Find the pressure for which the elastic constant C11 of CuAu (P4/mmm) is 229.2 GPa, to within 4.0 GPa. The elastic constant C11 comes from PBEsol calculations in VASP. The available settings are 0, 3, 6, 9 and 12 GPa. There are no runs at any other setting.

We start at 0 GPa. That gives 206.8 GPa. We started at one end of the settings and landed too low. So the search continues on the only side left, with 3 GPa, giving 226.8 GPa. That is close enough to 229.2 GPa, within the tolerance, so the search ends after two runs.